Screening crystals that contain ruthenium by longitudinal speed of sound

Among 14 crystals that contain ruthenium, we seek one whose longitudinal speed of sound is 5.56 km/s, to within 0.09 km/s. Runs in SevenNet with SevenNet-0 give the longitudinal speed of sound candidate by candidate.

The mean atomic mass of each candidate, known beforehand, appears below.

```
candidate     structure  mean atomic mass (u)
Ru2SiGe            P2_1                  75.7
PdRuSn8           I-4c2                 115.7
Ca3Ru2O7         I4/mmm                  36.2
Zr2VRu3Si3         Amm2                  69.0
Sr2LiRuO6          I4/m                  37.9
TaRuO4             Pmmm                  57.7
HfTaRu2O8          C2/m                  57.5
TaCo3Ru3Mo        P-4m2                  94.6
Co4RuMo3             C2                  78.1
HfRuPb2O6          C2/m                  79.0
GaRu3        Cu3Au type                  93.2
MnAl2Ru          P4/mmm                  52.5
Co3Ni3Ru2          P4mm                  69.4
Pt2Ru2Si3Ge          Pm                  93.6
```

Earlier results for crystals that contain ruthenium show a trend: as the mean atomic mass grows, the longitudinal speed of sound mostly falls. This trend steers the choice of the next candidate. The search begins with TaRuO4, whose longitudinal speed of sound is 6.16 km/s. That is too high, so the next candidate has a higher mean atomic mass: Co3Ni3Ru2, at 69.4 u. It gives 5.57 km/s. This crystal meets the target of 5.56 km/s. The search ends after two runs.